## Which of the crystals of space group Cmmm that contain palladium has the wanted Young's modulus

The question is which of 12 crystals of space group Cmmm that contain palladium has a Young's modulus of 204 GPa, within 6 GPa. I calculate the Young's modulus with MACE-MPA-0 in MACE 0.3.16, one candidate at a time.

From earlier calculations, the candidates have the following values of formation energy.

```
candidate   formation energy (eV/atom)
CoNi2Pd                           0.07
LaGaInPd                         -0.72
Mn3Ni4Pd                         -0.07
CoPdIr2Si8                       -0.42
SrPd4Pt                          -0.42
Ni2PdPt                          -0.05
Fe4PdRu                           0.12
Ni5Pd2Pt                          0.01
Co2NiPd                           0.08
Fe4Co3Pd                         -0.01
Co3Ni2Pd5                         0.05
Ni3Pd                             0.06
```

I let earlier results for crystals of space group Cmmm that contain palladium guide the choice. In those, the Young's modulus is mostly higher where the formation energy is higher.

I start with Co3Ni2Pd5, which gives 211 GPa.

Too high, so I move to a lower formation energy. Ni5Pd2Pt has 0.01 eV/atom and comes out at 210 GPa.

That is within the tolerance, so this is the crystal the search was for.